Matching a set shear modulus within crystals of space group R3m

This entry identifies which of 12 crystals of space group R3m has a shear modulus of 46.36 GPa, within 3.00 GPa. It calculates the shear modulus for one candidate at a time with MACE-MPA-0 in MACE 0.3.16. The table below lists the mean nearest-neighbour distance for each candidate, taken from earlier calculations.

| candidate | mean nearest-neighbour distance (Å) |
|---|---|
| EuGdO2 | 2.30 |
| MgGa2O4 | 1.96 |
| CdSnN2 | 2.11 |
| Al4GaSb5 | 2.69 |
| Zn4Al7Ga | 2.58 |
| ZrHfCO | 2.27 |
| HfTa2MoC4 | 2.23 |
| TiBiO3 | 2.05 |
| SrCaTeS | 3.04 |
| GdYO2 | 2.27 |
| Al2Ga3As4N | 2.33 |
| GeSnC3 | 1.93 |

In earlier results for crystals of space group R3m, the shear modulus is mostly lower when the mean nearest-neighbour distance is larger. The candidates are chosen with this in mind. The first result, for GeSnC3, is 52.11 GPa. Since the value lies above the target, the search picks MgGa2O4, whose mean nearest-neighbour distance of 1.96 Å is larger. It gives 74.39 GPa. Contrary to the rule of thumb, the value for MgGa2O4 lies further from the target, so other factors besides the mean nearest-neighbour distance play a part. Since the value lies above the target, the search picks CdSnN2, whose mean nearest-neighbour distance of 2.11 Å is larger. It gives 37.48 GPa. A straight line through the last two results puts the target at a mean nearest-neighbour distance of about 2.07 Å. Among the remaining candidates, TiBiO3 comes nearest (2.05 Å) and gives 47.24 GPa. The search ends here, after four runs, with this crystal as the answer.